Candidates: 12 crystals that contain barium. Target shear modulus 30.6 GPa ± 3.0 GPa. One calculation per candidate, SevenNet-0, SevenNet. From earlier calculations, formation energy is already available for each candidate:

| candidate | formation energy (eV/atom) |
|---|---|
| Ba2TiNbO6 (P4/mmm) | −2.9702 |
| BaRu2PbO6 (Imm2) | −1.3645 |
| BaSrZrTiO6 (Pmm2) | −3.1997 |
| BaCaLiMgZn2 (Pm) | −0.1510 |
| BaCaHf2O6 (Pmm2) | −3.3610 |
| BaAl2SnO6 (P4/mmm) | −2.2635 |
| Ba2Si3Ge (P-1) | −0.4395 |
| Ba3Sc2HfO9 (P-3m1) | −3.0265 |
| Ba2SrHf3O9 (P4/mmm) | −3.4146 |
| BaLiBi (P-62m) | −0.8126 |
| BaAlGaH2O3 (P-62c) | −1.7009 |
| Ba3NbSn2O9 (P-3m1) | −2.4313 |

The choice of candidates relies on earlier results for crystals that contain barium, in which a higher formation energy has mostly come with a lower shear modulus. Start with Ba2Si3Ge: 13.6 GPa. This is too low, so the next candidate has a lower formation energy: BaLiBi, with −0.8126 eV/atom. It gives 4.9 GPa. BaLiBi moved the result away from the target, against the rule of thumb. Formation energy does not decide alone. Search continues. To bring the result up, BaAlGaH2O3 is calculated next, with a lower formation energy of −1.7009 eV/atom. It gives 31.7 GPa. This crystal fits. No further candidates checked.